**Which biaxial strain in the (001) plane gives the wanted mean nearest-neighbour distance for Mn3GaN (Pm-3m)**

The question was which biaxial strain in the (001) plane brings the mean nearest-neighbour distance of Mn3GaN (Pm-3m) to 2.0046 Å, give or take 0.0030 Å. I answered it with PBEsol runs in Quantum ESPRESSO 7.5. We can only run it at -3, -1.5, 0 and +1.5 %.

First I tried 0 %. The result was 2.0240 Å.
We are too high at this point. It is known that stretching a crystal usually moves its atoms apart. That points to −1.5 %, which gives 2.0042 Å.
This lies within the tolerance of the target. The search took two runs.
Between the runs, an interpolation puts exactly 2.0046 Å near −1.47 %.